**Crystals of space group R3m that contain germanium: which one has the wanted elastic constant C11**

We look for an elastic constant C11 of 333.8 GPa, within 10.0 GPa, among 9 crystals of space group R3m that contain germanium. One crystal is calculated at a time. The method is PET-OMat-S, and the program is UPET.

The table below lists the volume per atom of each candidate. These values come from earlier calculations.

```
candidate	volume per atom (Å³)
Ge4PbC5	13.4
GeSnSeS	24.7
Ti4Co7Si3Ge3	12.8
Zn2NiAuGe2	17.2
Ge3C	17.6
SiGe2Pb	27.3
SiGe4SnN8	10.5
TlGeI3	46.4
VGe2B	14.2
```

Candidates are chosen with one trend in mind. In earlier results for crystals of space group R3m that contain germanium, those with a larger volume per atom mostly show a lower elastic constant C11. The first crystal tried is GeSnSeS, with an elastic constant C11 of 75.7 GPa. The last result is too low. A smaller volume per atom should help, so SiGe4SnN8 (10.5 Å³) is calculated. It gives 441.7 GPa. The linear estimate for the volume per atom is about 14.7 Å³. Of the remaining crystals, VGe2B is closest, at 14.2 Å³. The value is 157.7 GPa. By a straight line through the last two results, the target lies near a volume per atom of 11.9 Å³. The next candidate is Ti4Co7Si3Ge3, with 12.8 Å³. It gives 327.0 GPa. This matches the target of 333.8 GPa within the tolerance. The search ends with this crystal.